This section looks for the biaxial strain in the (001) plane that brings the mean nearest-neighbour distance of Ta3NbWMo3 (Cmm2) to 2.741 Å within 0.001 Å. Each run is an AM05 calculation in VASP 6.6.1. Runs can only be done at the following settings: -0.5, 0, +0.5 and +1 %.

The first run, at +1 %, gives 2.732 Å.

The first run, at the outermost setting, gave a value that is too low. With that, the search can only move in one direction. Next comes 0 %, with a result of 2.741 Å. This value is close enough to the target, and we stop after two runs.